I ask at which biaxial strain in the (0001) plane the mean nearest-neighbour distance of AlIn5As2P4 (P3m1) reaches 2.5393 Å, within 0.0020 Å, and answer this with MACE-MPA-0 calculations in MACE. The settings available to me were -3, -2, -1 and 0 %, and I have no results in between.

A first calculation at 0 % results in 2.5499 Å. At this point my result was too high. It is known that stretching a crystal usually moves its atoms apart, so the next setting I chose was −2 %, and it yielded 2.5278 Å. The last two runs, joined by a straight line, put the target at roughly −1.0 %. At −1 %, the nearest available setting, I find 2.5390 Å. The run at −1 % gives 2.5390 Å and thus meets the target. In total, I needed three runs.

The runs are summarized below in the order in which they were made.

| strain (%) | mean nearest-neighbour distance (Å) |
|---|---|
| 0 | 2.5499 |
| −2 | 2.5278 |
| −1 | 2.5390 |